This section determines, by r2SCAN calculations in the unnamed code, the share of S replaced by Te that brings the mean nearest-neighbour distance of MgCdS2 (Cm) to 2.58 Å within 0.02 Å. The set of permitted settings is restricted to 0, 25, 50, 75 and 100 %.

The first run, at 0 %, gives 2.47 Å. An extreme setting was used first and gave a value below the target. The search is thus confined to the settings on the opposite side, of which 50 % is taken next. It yields 2.57 Å. The result lies within the tolerance, so the search ends here.